# Reaching a chosen transverse strain in La2CoO4 (I4/mmm) by adjusting the strain along [100] under uniaxial stress

We determine the strain along [100] under uniaxial stress at which the transverse strain of La2CoO4 (I4/mmm) reaches −0.15 % within 0.02 %, using PET-OMat-S calculations in UPET 0.3.1. Runs are available at -2, -1, +1 and +2 % and at no intermediate values.

A first calculation at −2 % returns 0.18 %. Because a crystal that is stretched in one direction usually shrinks across it, a result that is too high points to −1 % as the next setting. This run gives 0.09 %.

Next comes +2 %, the setting closest to the linear estimate of about +1.7 %. It gives −0.30 %. From a straight line through the two latest results, the target lies near +0.8 %. We use +1 %, the closest setting, and obtain −0.15 %. The result agrees with the target of −0.15 % within the tolerance, and the search is complete.